Among 14 films that contain niobium, we look for one whose band gap is 2.167 eV, to within 0.100 eV. Each candidate is calculated in turn with r2SCAN+D3(BJ)-ATM, using the unnamed code.

Earlier calculations give the mean nearest-neighbour distance of every candidate. These values are collected in the following table.

| candidate | crystal structure | film | mean nearest-neighbour distance (Å) |
|---|---|---|---|
| Ta5Nb(100) | P2/m | 11.3 Å | 2.719 |
| HfTaNbC3(110) | I4mm | 9.0 Å | 2.160 |
| Nb2AsP(010) | Pc | 4.8 Å | 2.514 |
| Na2Nb2SeO5(10-11) | – | 9 Å, Se at the surface | 2.029 |
| NaNbO3(10-11) | – | 9 Å, O at the surface | 1.952 |
| Nb2Se3(010) | P2_1/m | 3.4 Å | 2.516 |
| NbN(110) | I4_1md | 17.5 Å | 2.178 |
| NbVO5(010) | Cm | 5.5 Å | 1.733 |
| Na2Nb2SO5(10-11) | – | 9 Å, S at the surface | 2.013 |
| Sc2TaNbO8(010) | Cmmm | 6.9 Å | 1.959 |
| NbGaO4(010) | P2/c | 16.7 Å | 1.894 |
| TaNbO5(010) | P2_1/m | 5.7 Å | 1.858 |
| NbS(10-10) | NiAs type | 11.3 Å | 2.445 |
| NbSiAs(100) | P4/nmm | 8.7 Å | 2.568 |

Earlier results for films that contain niobium show that those with a larger mean nearest-neighbour distance mostly have a smaller band gap. This guides the choice of the next candidate. First we calculate HfTaNbC3(110), which gives 0.000 eV. The result lies below the target. We therefore turn to a crystal with a smaller mean nearest-neighbour distance, namely NbVO5(010) (1.733 Å), and obtain 2.139 eV. With this, the crystal that matches the target of 2.167 eV has been found.